Using PBEsol in VASP, we determined the strain along [001] under uniaxial stress required for the uniaxial stress of TiAlRu (Amm2) to equal 3.93 GPa within 0.50 GPa. Runs are available at -3, -1.5, +1.5 and +3 % and at no other settings.

The first run was performed at -3 % and gave -6.20 GPa. The next setting, +1.5 %, was selected on physical grounds: the value so far was too low, and more stretching needs more tensile stress. This run gave 2.83 GPa. The change was in the correct direction but insufficient, and we therefore proceeded to +3 %, which yielded 5.46 GPa. Although the target of 3.93 GPa is bracketed by the results for +1.5 % and +3 %, two neighbouring settings, neither lies within the tolerance, so the search stops without a match. The closest result is 2.83 GPa, obtained with +1.5 %. Interpolating linearly, the target would be reached at roughly +2.1 %.